## Searching crystals of space group P-3m1 that contain sulfur for a chosen density

Which of 13 crystals of space group P-3m1 that contain sulfur has a density of 6.1 g/cm³, within 0.2 g/cm³? We calculate the density with MACE-MPA-0 in MACE, one candidate at a time. Our starting point is the mean atomic mass of each candidate, listed below.

```
candidate  mean atomic mass (u)
K2BaS2                     55.9
Na3Bi2PS6                  59.2
Ba2MnSiS6                  55.0
CdPb2S3                   103.8
Cd2PbS3                    88.0
Zn2PbS3                    72.4
Mg2PbS3                    58.7
NaVS2                      34.5
Sn3Se2S                    91.0
Sr2CaS3                    51.9
Pb3SeS2                   127.4
Cd6SeS5                    76.1
Mg3SeS2                    36.0
```

Among crystals of space group P-3m1 that contain sulfur, a higher mean atomic mass mostly goes with a higher density, according to earlier results. This guides our next pick. For Pb3SeS2, our first candidate, the density is 7.5 g/cm³. Since the value lies above the target, we move to a lower mean atomic mass and take CdPb2S3, at 103.8 u. It yields 7.0 g/cm³. Joining the last two results with a straight line, we expect the target near a mean atomic mass of 61.3 u. The nearest candidate left is Na3Bi2PS6, with 59.2 u. It yields 4.3 g/cm³. The last two results, on a straight line, place the target at a mean atomic mass near 88.9 u. Cd2PbS3 lies closest with 88.0 u and gives 6.4 g/cm³. That is too high, so we turn to a crystal with a lower mean atomic mass: Cd6SeS5, with 76.1 u. It gives 5.9 g/cm³. This crystal meets the requirement, and we end the search.